Mn2Sb (P4/nmm): finding the right strain along [001] under uniaxial stress for a target mean nearest-neighbour distance

Task: tune the strain along [001] under uniaxial stress until Mn2Sb (P4/nmm) has a mean nearest-neighbour distance of 2.64 Å, within 0.01 Å. All runs are PBE in GPAW. The available settings are limited to -1.5, 0, +1.5 and +3 %, and the answer must be sought among these.

At 0 % the first run comes out at 2.67 Å. −1.5 % is the next setting to try, since the current value is too high and stretching a crystal usually moves its atoms apart. It comes out at 2.65 Å. This falls within the tolerance of the target, and the search ends after two runs.